**Crystals that contain silicon: identification of a crystal with a specified minimum direct gap**

Task: among 10 crystals that contain silicon, find one with a minimum direct gap of 4.760 eV ± 0.100 eV. Candidates are calculated one by one with revPBE in GPAW 26.7.0. Geometries: relaxed earlier with PBEsol. Candidates and their mean atomic masses, known in advance:

```json
[
  {"candidate": "SiGeO4 (Cmmm)", "mean atomic mass (u)": 27.45},
  {"candidate": "Si3N4 (P31c)", "mean atomic mass (u)": 20.04},
  {"candidate": "GeSiC2 (P3m1)", "mean atomic mass (u)": 31.18},
  {"candidate": "Si4GeSnN8 (Pm)", "mean atomic mass (u)": 29.70},
  {"candidate": "Zr3Si3N8 (C2)", "mean atomic mass (u)": 33.57},
  {"candidate": "SiGeN2O (P2_1)", "mean atomic mass (u)": 28.95},
  {"candidate": "MgSiP2 (I-42d)", "mean atomic mass (u)": 28.58},
  {"candidate": "Si3N4 (I-43d)", "mean atomic mass (u)": 20.04},
  {"candidate": "Si5Ge6Sn (Pmm2)", "mean atomic mass (u)": 57.91},
  {"candidate": "TiSi3C4 (P3m1)", "mean atomic mass (u)": 22.52}
]
```

The selection was guided by earlier results for crystals that contain silicon, according to which those with a higher mean atomic mass mostly have a smaller minimum direct gap.

Starting with TiSi3C4, a minimum direct gap of 1.130 eV is obtained. This is too low, so a crystal with a lower mean atomic mass is taken next: Si3N4 (P31c), with 20.04 u. It gives 4.809 eV. This matches the target within the tolerance, and the search ends with this crystal.